Target: a mean nearest-neighbour distance of 1.937 Å for GaAlN2 (P3m1), within 0.002 Å. The biaxial strain in the (0001) plane is varied, and each run is calculated with PET-OMat-S in UPET 0.3.1. Only the settings -2, -1, 0, +1 and +2 % are accessible to the calculations.

The run at 0 % comes first and gives 1.923 Å. The result so far is too low. The search continues on the side indicated by the fact that stretching a crystal usually moves its atoms apart, with +2 % giving 1.938 Å. This lies within the tolerance, and the search is complete.